The biaxial strain in the (001) plane at which Al2In4SbAs5 (Cm) attains a specified mean nearest-neighbour distance

This brief records a search for the biaxial strain in the (001) plane that brings the mean nearest-neighbour distance of Al2In4SbAs5 (Cm) to 2.5589 Å, to within 0.0010 Å, using PET-OMat-S+D3(BJ) as implemented in UPET. Only the settings -1.5, -0.75, 0, +0.75 and +1.5 % are accessible to the calculations.

A first calculation is made at +0.75 %, with the result 2.5666 Å. At this stage the result is too high. It is known that stretching a crystal usually moves its atoms apart. The search therefore moves to -0.75 %, where the value is 2.5555 Å. A linear estimate from the last two results places the target near -0.29 %. At 0 %, the closest setting available, the value is 2.5609 Å. The results for the adjacent settings -0.75 % and 0 % enclose the target of 2.5589 Å, yet both lie outside the tolerance. The search thus ends without a match. The better of the two is 0 %, at 2.5609 Å. Linear interpolation between the results indicates a crossing at about -0.28 %.